At which pressure does the minimum direct gap of ZnCd2SeS2 (P3m1) reach 1.130 eV, within 0.005 eV? Calculations with r2SCAN in VASP 6.6.1 should answer this. The choice is limited to 0, 1.5, 3, 4.5 and 6 GPa. Settings in between can't be run.

Run one is at 0 GPa and yields 1.120 eV. We started at the end of the range, and the result came out too low. That leaves settings on one side only. Next is 1.5 GPa, which gives 1.146 eV. Between 0 GPa and 1.5 GPa there are no other settings, and the target of 1.130 eV lies between their results. Neither result is within the tolerance, so no setting fits. The best we have is 0 GPa, giving 1.120 eV. A linear estimate places the target near 0.6 GPa.